## Finding the biaxial strain in the (100) plane that gives a target strain normal to the plane for TiTa (P4/nmm)

Calculations with PBEsol in SIESTA were used to find the biaxial strain in the (100) plane at which the strain normal to the plane of TiTa (P4/nmm) is 1.844 %, within 0.400 %. There are no runs outside -3, -1.5, +1.5 and +3 %, so intermediate settings cannot be checked.

I began at −3 % and got 4.186 %. Current result: too high. A crystal that is stretched in a plane usually gets thinner across it, so the correction points one way, and +1.5 % is the next run. It gives −1.761 %.

From a linear estimate the target lies at about −1.2 %, so next is −1.5 %, the closest available. It gives 1.885 %. This meets the target within the tolerance. Total: three runs.